# In-plane stress of Y2O3 (P-3m1) as a function of biaxial strain in the (10-10) plane

For Y2O3 (P-3m1), the biaxial strain in the (10-10) plane is varied until the in-plane stress is within 0.30 GPa of 1.18 GPa. All runs use PBEsol in VASP 6.6.1. The permitted settings are -2, -1, +1 and +2 %. No other values can be requested.

A first calculation at −2 % gives −2.87 GPa. The current value is too low. Since more stretching needs more tensile stress, the next setting is −1 %, which gives −1.39 GPa. The last two runs, joined by a straight line, give an estimate of +0.7 %. At +1 %, the nearest setting available, the result is 1.32 GPa. This is within the tolerance, and the search ends.